# Finding the pressure that gives AlN (wurtzite) a chosen elastic constant C33

Which pressure gives AlN (wurtzite) an elastic constant C33 of 398.4 GPa, within 2.0 GPa? This is found by calculation, with PBEsol in VASP. Calculations are limited to 0, 5, 10, 15 and 20 GPa.

First run at 0 GPa: the result is 355.5 GPa. 10 GPa comes next and gives 381.5 GPa. The opening run, made at the end of the range, came out too low, which left only one direction to search. A straight line through the last two runs reaches the target at about 16.5 GPa. The nearest available setting, 15 GPa, gives 390.7 GPa. The last two runs, joined by a straight line, point to about 19.2 GPa. The run is made at 20 GPa, the nearest setting, and gives 398.4 GPa. That is within the tolerance, so the search ends here.